At what pressure does the change in volume per atom of Zn (hcp) reach −15.14 %, within 0.50 %? This is determined by calculations with PBEsol in GPAW 26.7.0. The available settings are limited to 5, 10, 15 and 20 GPa, and no runs can be made at other values.

At 10 GPa, the first calculation yields −9.55 %.

The value is too high, but a single run does not indicate the direction. A second run at 5 GPa gives −4.77 %.

From a straight line through the last two points, about 15.8 GPa is expected to meet the target. The nearest setting is 15 GPa, and it gives −11.54 %.

The last two runs, joined by a straight line, point to about 20.3 GPa. At 20 GPa, the nearest setting available, the result is −14.89 %.

The target is −15.14 %, and this result falls within the tolerance. The search ends after four runs.